The aim is to find, among 9 crystals that contain cadmium, one with a Young's modulus of 96.67 GPa within 1.00 GPa. Candidates are calculated one after the other with Stillinger-Weber in LAMMPS.

For each candidate, the mean nearest-neighbour distance from earlier calculations is given in the table.

```
candidate,mean nearest-neighbour distance (Å)
ZnCd3S4 (P-43m),2.439
Cd2Hg5Se7 (R3m),2.628
Cd6Te3Se2S (Pm),2.640
Zn3Cd3Te2Se3S (Cm),2.506
CdHg5Se6 (P31m),2.628
ZnCdHg4Te3Se3 (Cm),2.637
Cd5Hg2Te6Se (Imm2),2.748
Cd10Hg2Te10SeS (P1),2.721
ZnCdHgSe3 (Cm),2.518
```

Earlier results for crystals that contain cadmium show that those with a larger mean nearest-neighbour distance mostly have a lower Young's modulus. This trend guides the choice of candidates.

The first candidate is Zn3Cd3Te2Se3S, with a Young's modulus of 78.20 GPa.

Below the target, the search moves to a smaller mean nearest-neighbour distance and takes ZnCd3S4 (2.439 Å). This gives 96.48 GPa.

This crystal meets the target of 96.67 GPa within the tolerance, and the search stops.